## Distance to the site's neighbours of BeTe (wurtzite) as a function of share of Te replaced by Bi

We look for the share of Te replaced by Bi that brings the distance to the site's neighbours of BeTe (wurtzite) to 2.44 Å (tolerance 0.01 Å), calculating with PET-OMat-S+D3(BJ) in UPET. The calculations can be run at 0, 5.56, 12.5 and 25 % and at no other settings.

Starting at 0 %, the result is 2.42 Å. Since the first run already sat at the end of the range and fell short of the target, only settings on one side are left. Next is 5.56 %: 2.44 Å. That is close enough to the target of 2.44 Å, and no further runs are needed.